Finding the share of Ta replaced by Ag that gives Ta (bcc) a prescribed density

At what share of Ta replaced by Ag does the density of Ta (bcc) come to 12.2 g/cm³? A result within 0.3 g/cm³ is accepted, and each run is made with SCAN in VASP 6.6.1. The settings at which a calculation may be performed are restricted to 0, 12.5, 50, 75 and 100 %.

First, the calculation is carried out at 12.5 %. The result is 16.5 g/cm³. A value above the target is obtained, and a second point is needed to see the trend. At 0 %, the result is 17.1 g/cm³. The change went the wrong way, and the search is turned around. At 50 %, a value of 13.9 g/cm³ is found. Drawing a straight line through the two most recent results places the target at about 77 %. The calculation is carried out at 75 %, the setting closest to this, giving 12.1 g/cm³. This value is accepted, as it lies within the tolerance of the target.